Calculations at the PET-MAD-S 1.6 level in UPET are used here to find at which pressure the density of Ba2SrTi3O9 (Cmmm) equals 5.92 g/cm³, within 0.03 g/cm³. At present, the calculations can be carried out at 0, 5, 10 and 20 GPa only.

The search begins at 0 GPa, which gives 5.77 g/cm³. The value so far is too low. Because pressure raises the density, the next run uses 10 GPa, which gives 6.08 g/cm³. Next, 5 GPa is chosen as the setting nearest to 4.8 GPa, where a straight line through the last two runs meets the target. It gives 5.93 g/cm³. Here the result falls within the tolerance around the target 5.92 g/cm³, and the search ends.

In the table that follows, each run described so far is listed in the order in which it was made.

```
pressure (GPa),density (g/cm³)
0,5.77
10,6.08
5,5.93
```